The search covers 13 crystals that contain yttrium and looks for a lattice thermal conductivity at 300 K of 5.0 W/(m K), allowing 0.3 W/(m K). Candidates are calculated singly with PBEsol, using VASP 6.6.1.

The following table gives the Debye temperature of the candidates, taken from calculations made earlier.

| candidate | elastic Debye temperature (K) |
|---|---|
| Y2ScAlN4 (R-3m) | 674.64 |
| YTlTe2 (R-3m) | 182.50 |
| YNiSb (half-Heusler) | 352.33 |
| Y2ScGaN4 (R-3m) | 551.32 |
| YScAlN3 (P3m1) | 731.41 |
| Y2ScGaN4 (R3m) | 532.06 |
| KYSe2 (R-3m) | 264.43 |
| YAl2InN4 (I-4) | 483.58 |
| YScGaN3 (P3m1) | 545.49 |
| YTlSe2 (R-3m) | 214.88 |
| Y2O3 (P-3m1) | 426.22 |
| KYS2 (R-3m) | 346.46 |
| Y2ScInN4 (R-3m) | 584.79 |

Among crystals that contain yttrium, earlier results show that those with a higher Debye temperature mostly have a higher lattice thermal conductivity at 300 K. This guides the choice of the next candidate.

Beginning with YNiSb, the workflow obtains a lattice thermal conductivity at 300 K of 9.6 W/(m K).

This is too high, so the next candidate should have a lower Debye temperature. The choice is YTlTe2, whose Debye temperature is 182.50 K, and it gives 1.3 W/(m K).

From the last two points, a linear estimate suggests a Debye temperature of roughly 258.21 K. The candidate nearest to this is KYSe2, with 264.43 K, and its result is 4.4 W/(m K).

With the last result too low, KYS2 is chosen next for its higher Debye temperature of 346.46 K. Its calculation gives 4.9 W/(m K).

The result matches the target of 5.0 W/(m K) within the tolerance, so the search stops with this crystal.